There are 12 crystals that contain cadmium to choose from, and the aim is a minimum direct gap of 4.174 eV, within 0.100 eV. Each candidate's minimum direct gap is computed separately at the GLLB-SC level in GPAW 26.7.0. The calculations start from structures that had been relaxed with PBE. The table below gives the mean atomic mass of each candidate, which is known in advance.

```
candidate,mean atomic mass (u)
MgCd2O3 (P-3m1),49.5
GaInCd2O5 (P6_3/mmc),54.4
MgCdSe2 (P3m1),73.7
SrCd2P2 (P-3m1),74.9
CdZnS2 (Pmn2_1),60.5
Tl2CdSnTe4 (I-42m),143.8
Cd8Te3Se4S (P3m1),101.9
Cd2HgSeS2 (Imm2),94.8
Mg3CdS4 (P3m1),39.2
ZnCd3Se3S (Pm),83.9
Cd4PTe2Br (Pmm2),102.0
AlGaCdS4 (P2),48.2
```

Earlier results for crystals that contain cadmium show that those with a higher mean atomic mass mostly have a smaller minimum direct gap, and this guides the choice of candidate. We begin with ZnCd3Se3S, which gives 1.527 eV. Being too low, the result points towards a lower mean atomic mass. The choice falls on Mg3CdS4 (39.2 u), which gives 4.095 eV. The result agrees with the target of 4.174 eV to within the tolerance, so this crystal is the one required.